## Finding the biaxial strain in the (001) plane at which Hf4Co4Si7 (I4/mmm) reaches a target density

The aim is the biaxial strain in the (001) plane that brings the density of Hf4Co4Si7 (I4/mmm) to 9.141 g/cm³, within 0.020 g/cm³. Calculations with PBE in VASP answer this. Computations were restricted to -3, -2, -1 and 0 %.

The first run, at −2 %, gives 9.412 g/cm³.

The current value is too high, and stretching a crystal usually lowers its density. Accordingly, −1 % is tried next and yields 9.274 g/cm³.

From a straight line through the last two results, the target lies at about 0.0 %. We run at 0 %, the nearest setting available, and obtain 9.135 g/cm³.

The result matches the target of 9.141 g/cm³ within tolerance, and no further runs are needed.